## Finding a crystal with a target density among crystals that contain niobium

Which of 16 crystals that contain niobium has a density of 4.0 g/cm³, within 0.3 g/cm³? To answer this, we run PBE calculations in GPAW, one candidate at a time.

We already know the mean atomic mass of all candidates, as the following table shows.

| candidate | mean atomic mass (u) |
|---|---|
| NbAl4C4 (P-3m1) | 27.7 |
| Nb2CN (Imm2) | 53.0 |
| Ta2NbC3 (Immm) | 81.8 |
| NbWSi2Ge2 (Amm2) | 79.7 |
| NbAl3 (I4/mmm) | 43.5 |
| TaNbN2 (C2) | 75.5 |
| TaNbC2 (R3m) | 74.5 |
| NbAlCoCu (P4mm) | 60.6 |
| NbVSiC (P4/mmm) | 46.0 |
| HfNbSiC (P4/mmm) | 77.9 |
| NbCo2Ru (P4/mmm) | 78.0 |
| NbVB (P3m1) | 51.6 |
| Nb3V3GaGe (R3) | 71.7 |
| HfTa2Nb2C5 (Imm2) | 78.6 |
| HfNbGe4 (F222) | 93.7 |
| NbP (wurtzite) | 61.9 |

Earlier results for crystals that contain niobium show that those with a higher mean atomic mass mostly have a higher density. I use this to guide the choice.

We start with HfTa2Nb2C5, whose density comes out at 11.4 g/cm³. This is above the target, so we pick a crystal with a lower mean atomic mass next: NbAl4C4, with a mean atomic mass of 27.7 u. It gives 4.0 g/cm³. The result falls within the tolerance, so this is the crystal the search is after.